We search 12 crystals of three elements for one with an elastic constant C12 of 74.0 GPa, give or take 6.0 GPa, running MACE-MPA-0 in MACE for one candidate at a time.

Earlier calculations supply the volume per atom of the candidates. They appear in the following table.

```
candidate	volume per atom (Å³)
Ba3Zr2Te7 (I4/mmm)	37.46
Fe2Mo2N (P4/mmm)	12.00
CoCuPt (P6_3/mmc)	13.27
SrTaO3 (cubic perovskite)	13.40
Y2CoO4 (I4/mmm)	12.30
LuYO3 (P3m1)	13.27
AlInSe3 (R-3c)	23.48
Co5CuAg6 (P3m1)	14.81
GaAlN2 (R-3m)	9.10
GaInN2 (R-3m)	11.30
Hf3NbO8 (P4/mmm)	10.82
Co8RhRu (P3m1)	11.73
```

Among crystals of three elements, a larger volume per atom mostly goes with a lower elastic constant C12, according to earlier results. The search uses this to pick candidates.

1. Hf3NbO8 goes first, with an elastic constant C12 of 291.6 GPa.
2. Too high. We pick Ba3Zr2Te7 with a larger volume per atom of 37.46 Å³ and obtain 23.0 GPa.
3. We need a higher value and turn to AlInSe3, with a smaller volume per atom of 23.48 Å³. It returns 73.3 GPa.

This crystal is the one the search looks for, so it stops here.